### The biaxial strain in the (100) plane that gives YVO4 (I4_1/amd) a chosen mean nearest-neighbour distance

The task is to find a biaxial strain in the (100) plane for YVO4 (I4_1/amd). At that biaxial strain in the (100) plane, the mean nearest-neighbour distance should be 1.7995 Å, within 0.0006 Å. Calculations with HSE06 in VASP answer this. The settings at which a calculation may be performed are restricted to -2, -1, 0, +1 and +2 %.

The search begins at -2 %. There the value is 1.7828 Å. So far the result was too low. It is known that stretching a crystal usually moves its atoms apart. That pointed to -1 % as the next setting. The run gave 1.7912 Å.

A linear estimate puts the target near 0.0 %. The nearest setting available is 0 %. There the result is 1.7996 Å. This is within the tolerance. The search ends here.